Finding the biaxial strain in the (001) plane that gives GaIn4AsP4 (Cm) the wanted strain normal to the plane

The aim here is to find the biaxial strain in the (001) plane at which GaIn4AsP4 (Cm) has a strain normal to the plane of -1.43 %, to within 0.20 %, using SevenNet-l3i5 in SevenNet. Runs can be carried out at -2, -1, +1 and +2 % but not in between or beyond these settings.

A first calculation at -1 % yields 0.80 %. It is well established that a crystal that is stretched in a plane usually gets thinner across it. With the current value too high, the sensible next choice is +2 %, and it yields -1.55 %. The result falls within the tolerance, which completes the search in two runs. By interpolation between the runs, -1.43 % itself corresponds to about +1.85 %.